**Finding the biaxial strain in the (11-20) plane that gives Si (P6_3/mmc) the wanted density**

This search looks for the biaxial strain in the (11-20) plane that brings the density of Si (P6_3/mmc) to 2.37 g/cm³, within 0.01 g/cm³, using SCC-DFTB in DFTB+ 25.1. We can run at -3.6, -2.4, -1.2 and 0 %, nothing in between.

First run at 0 % gives 2.29 g/cm³.

Stretching a crystal usually lowers its density. With the current value too low, that points to -2.4 %, which gives 2.37 g/cm³.

Close enough to 2.37 g/cm³, and the search stops here.